At which share of C replaced by Ge does the mean nearest-neighbour distance of SiC (zinc blende) reach 2.274 Å, to within 0.050 Å? Calculations with r2SCAN in VASP 6.6.1 are used to find out. Only the settings 0, 25, 50, 75 and 100 % are available for calculation.

Starting at 75 %, we obtain 2.151 Å. The value is too low. A single run cannot tell us in which direction to move, so we try 100 % next, which gives 2.401 Å. Since 75 % and 100 % are adjacent settings whose results lie on opposite sides of 2.274 Å, and neither is close enough, no setting satisfies the tolerance. The best available is 75 %, which gives 2.151 Å. Linear interpolation suggests the target would lie at about 87 %.